Finding the strain along [010] under uniaxial stress that gives Ti2V2Si3Ge (Pm) a target volume per atom

Here we search for the strain along [010] under uniaxial stress that brings the volume per atom of Ti2V2Si3Ge (Pm) to 14.331 Å³ within 0.008 Å³, using PBE in VASP 6.6.1. The available settings are -2, -1, 0, +1 and +2 %, and no others can be used for a run.

We start at 0 % and obtain 14.414 Å³. At this point the value is too high. Recall that stretching a crystal usually gives it more volume. Following this, we move to -1 %, which gives 14.373 Å³. A straight line through the last two runs reaches the target at about -2.0 %. The nearest setting available is -2 %, and it gives 14.334 Å³. With this, we are within the tolerance of the target, and no further runs are needed.